Our target is a shear modulus of 25.1 GPa, with a tolerance of 6.0 GPa. The candidates are 11 crystals that contain carbon. We compute their shear moduli one by one with PET-OMat-S in UPET. For each candidate, the formation energy is known from earlier work. We list them here.

\begin{tabular}{lrr}
\hline
candidate & structure & formation energy (eV/atom) \\
\hline
Ta7NbC8 & C2/m & -0.6256 \\
Hf2TaNbC2N2 & R3m & -1.1528 \\
NbSi3Ge3C & R3m & 0.3271 \\
Si4Ge4SnC & R3m & 0.3028 \\
HfNbSi2C4 & P3m1 & 0.0501 \\
Y6AlGaC2 & P4/mmm & -0.4931 \\
ZrV2C & Cmcm & -0.3318 \\
Si7Sn3C2 & Cm & 0.3620 \\
TiAlCN & P4/mmm & -0.8711 \\
ZrWC & P3m1 & -0.3879 \\
HfTaNbC3 & Imm2 & -0.7495 \\
\hline
\end{tabular}

Earlier results give us a guide for crystals that contain carbon. In them, the formation energy and the shear modulus mostly move in opposite directions. So a higher formation energy points to a lower shear modulus.

1. A first calculation for HfNbSi2C4 yields a shear modulus of 62.5 GPa.
2. The last result lies above the target. We pick Si7Sn3C2, since its formation energy of 0.3620 eV/atom is higher. Its result is 24.4 GPa.

This is within the tolerance. So this crystal is the one we were looking for.